Among 9 crystals of space group I-4m2, a crystal with a minimum direct gap of 1.37 eV ± 0.09 eV is sought. Candidates are calculated one after another using SIESTA 5.4.2 at the vdW-DF-cx level. The table below lists the volume per atom of the candidates, as determined in earlier calculations.

```json
[
  {"candidate": "MgCd4Se5", "volume per atom (Å³)": 28.421},
  {"candidate": "TiBN2Cl", "volume per atom (Å³)": 11.973},
  {"candidate": "In2H2C", "volume per atom (Å³)": 18.806},
  {"candidate": "ZrBN2Cl", "volume per atom (Å³)": 13.665},
  {"candidate": "HfBN2Cl", "volume per atom (Å³)": 13.412},
  {"candidate": "Al3SbAs2", "volume per atom (Å³)": 25.545},
  {"candidate": "Y2AsPO8", "volume per atom (Å³)": 12.611},
  {"candidate": "AlGa2Sb3", "volume per atom (Å³)": 29.700},
  {"candidate": "Lu2H2C", "volume per atom (Å³)": 19.416}
]
```

For crystals of space group I-4m2, earlier results indicate that the minimum direct gap is mostly smaller where the volume per atom is larger. The candidates are chosen on this basis. Starting with HfBN2Cl, a value of 3.10 eV was obtained. As the last result is too high, Al3SbAs2, with a larger volume per atom (25.545 Å³), was calculated next and gave 1.20 eV. Being below the target, the result points to a smaller volume per atom. For Lu2H2C (volume per atom 19.416 Å³), the calculation gave 1.38 eV. The value falls within the tolerance, so the search was stopped at this crystal.